Control of band gap in CdSiAsP (Cc) by share of Si replaced by Ge

The task is to determine the share of Si replaced by Ge at which the band gap of CdSiAsP (Cc) reaches 2.517 eV, within 0.040 eV. This is addressed by calculations with PBE0 in VASP. The calculations were performed on structures that had been relaxed beforehand with HSE06. Calculations are available only at the following settings: 0, 25, 50, 75 and 100 %.

An initial run is made at 75 % and gives 1.973 eV.

This is below the target. As a single run does not show in which direction to move, a second run is made at 50 %. It gives 2.257 eV.

From a straight line through the previous two points, the target should be reached at roughly 27 %. The next run, at 25 %, gives 2.450 eV.

The previous step moved toward the target without reaching it. A run further on, at 0 %, yields 2.541 eV.

The result agrees with the target of 2.517 eV within the tolerance, so no further runs are needed.